For Pt3Te2Se4 (C2/m), we look for the pressure that gives a lattice parameter b of 11.5347 Å within 0.0007 Å, using PET-MAD-S 1.6 calculations in UPET 0.3.1. The setup permits runs at 0, 0.5, 1 and 1.5 GPa. No intermediate or further settings enter the calculation.

At 0 GPa, the first calculation yields 11.5498 Å. So far the value is too high. We know that pressure usually shortens the lattice parameters. The next run therefore uses 0.5 GPa and returns 11.5433 Å. From a linear estimate through the last two points, the target lies at about 1.16 GPa. At the nearest setting, 1 GPa, we find 11.5386 Å. A linear estimate from the last two runs places the target near 1.41 GPa. We run at 1.5 GPa, the closest setting available, and obtain 11.5352 Å. This is close enough to the target of 11.5347 Å, and the protocol ends after four runs.